The aim is to find the biaxial strain in the (001) plane at which the volume per atom of Al6As5P (Pm) reaches 20.330 Å³, within 0.060 Å³. Calculations with GFN1-xTB in tblite are used to answer this. Runs can be performed at -4.5, -3, -1.5 and 0 %, and at no settings in between.

At 0 %, the first calculation gives a value of 21.587 Å³.
At this point the result is too high. It is known that stretching a crystal usually gives it more volume. This points the search toward -3 %, where the value is 20.736 Å³.
A straight line through the last two runs reaches the target at about -4.4 %. The nearest available setting is -4.5 %, which gives 20.308 Å³.
The result lies within the tolerance, and the search is complete after three runs.